At what strain along [111] under uniaxial stress does the uniaxial stress of Co3InN (Pm-3m) come to -4.923 GPa, within 0.500 GPa? Calculations with RPBE in VASP answer this. The available settings are limited to -2, -1, +1 and +2 %.

Starting at -1 %, the result is -2.303 GPa. Our current value is too high, and more stretching needs more tensile stress. The search therefore moves to -2 %, which gives -4.671 GPa. This lies within the tolerance around the target of -4.923 GPa, and the search stops after two runs.